I am looking for the share of Zn replaced by Mg at which the lattice parameter a of ZnO (zinc blende) comes to 4.6233 Å (within 0.0007 Å), using PET-OMat-S in UPET 0.3.1. For this question I am limited to the settings 0, 25, 50, 75 and 100 %, and I cannot place runs between them.

At 75 % I get 4.6155 Å. This is too low. One run does not tell me which direction to go, so I made a second run at 25 %, which gives 4.6228 Å. This is within the tolerance, so I stopped the search after two runs.